# Finding the strain along [1-100] under uniaxial stress that gives Mg2GeSnO6 (R3) the wanted uniaxial stress

The goal is a uniaxial stress of 3.644 GPa for Mg2GeSnO6 (R3), within 0.400 GPa. We change the strain along [1-100] under uniaxial stress and calculate the uniaxial stress with PBEsol, using VASP 6.6.1. Only the settings -1.6, -0.8, +0.8 and +1.6 % can be used for the runs.

The search starts at -0.8 %, with a result of -2.049 GPa. The value so far is too low. Since more stretching needs more tensile stress, we move to +1.6 %. It gives 3.905 GPa. We are close enough to 3.644 GPa now, so we stop. In total we made two runs. By interpolation between the runs, the value 3.644 GPa lies at about +1.495 %.